The search looks for the biaxial strain in the (001) plane that brings the in-plane stress of LiC (Immm) to 1.63 GPa within 0.20 GPa, using PBE calculations in the unnamed code. Each run must use one of the following settings: -2, -1, +1 and +2 %.

The search starts at −1 % with a result of −1.27 GPa. With the value too low, the search moves toward +1 % because more stretching needs more tensile stress. That run gives 1.19 GPa. The direction was right but the step too short. Going further, to +2 %, gives 2.30 GPa. The target 1.63 GPa lies between the results for the neighbouring settings +1 % and +2 %, but neither is within the tolerance. The closest is +1 %, with 1.19 GPa. A straight line between the two results reaches the target at about +1.4 %.